This entry documents a search among 15 crystals that contain beryllium for a density of 3.225 g/cm³ (tolerance 0.300 g/cm³), evaluating candidates individually with PBE in the unnamed plane-wave code.

The following table gives the known mean atomic mass for all candidates.

```
candidate,structure,mean atomic mass (u)
Be4Se3,I4/mmm,39
Be2CdSe3,Cmc2_1,61
BeRe2,Pnnm,127
Be2Tl,P4_2/mnm,74
Be3TeO2,P6/mmm,31
BeCdO2,P4/nmm,38
BeTe6,P-42m,111
BeCd2Te3,P4/mmm,103
BeTl3,Cu3Au type,156
BeCdCu3,P6/mmm,62
BeTe2,P6/mmm,88
BeBCl2,P-3m1,23
Li2BeS3,P-3m1,20
Be3CdS4,I-42m,33
Be2SeO4,P1,23
```

The choice of candidate is guided by earlier results for crystals that contain beryllium: where the mean atomic mass is higher, the density is mostly higher as well.

1. The first candidate is Be2CdSe3, with a density of 4.921 g/cm³.
2. As the result exceeds the target, the next candidate should have a lower mean atomic mass. Be4Se3, with 39 u, yields 4.565 g/cm³.
3. To bring the result down, a crystal with a lower mean atomic mass is chosen, namely BeBCl2 at 23 u, and it yields 2.258 g/cm³.
4. A straight line through the last two results puts the target at a mean atomic mass of about 30 u. Of the remaining candidates, Be3TeO2 comes nearest (31 u) and gives 2.453 g/cm³.
5. This result is too low. A crystal with a higher mean atomic mass is therefore next. This is BeCdO2, with a mean atomic mass of 38 u. It gives 5.719 g/cm³.
6. The value is above the target. Next comes a crystal with a lower mean atomic mass: Be3CdS4, at 33 u. Its result is 3.288 g/cm³.

This crystal is the one that was sought, and the search ends here.